Which of 10 crystals that contain titanium has a longitudinal speed of sound of 7.039 km/s, within 0.100 km/s? The longitudinal speed of sound is calculated with MACE-MPA-0 in MACE, one candidate at a time. The mean atomic mass is already known for every candidate, as listed below.

\begin{tabular}{lr}
\hline
candidate & mean atomic mass (u) \\
\hline
Lu2Ti2O7 (Fd-3m) & 50.7 \\
Hf2TiNiSi4 (Pm) & 72.0 \\
Y2HfTiO7 (C2/m) & 46.9 \\
ZrTiCN (P4/mmm) & 41.3 \\
TiCrCN (Pmmm) & 31.5 \\
BaSrTiNbO6 (F-43m) & 46.2 \\
TiCoCu2 (Pmmm) & 58.5 \\
TiSiO4 (P-3m1) & 23.3 \\
ZrTiGe (P-62m) & 70.6 \\
Hf3Ti2C5 (Immm) & 69.1 \\
\hline
\end{tabular}

Among crystals that contain titanium, a higher mean atomic mass mostly goes with a lower longitudinal speed of sound, according to earlier results. This helps us choose the next candidate.

Our first choice is TiSiO4, which gives 8.817 km/s.

This is too high, so we turn to a crystal with a higher mean atomic mass: BaSrTiNbO6, with 46.2 u. It gives 7.000 km/s.

This is the crystal we were looking for, so the search ends after two runs.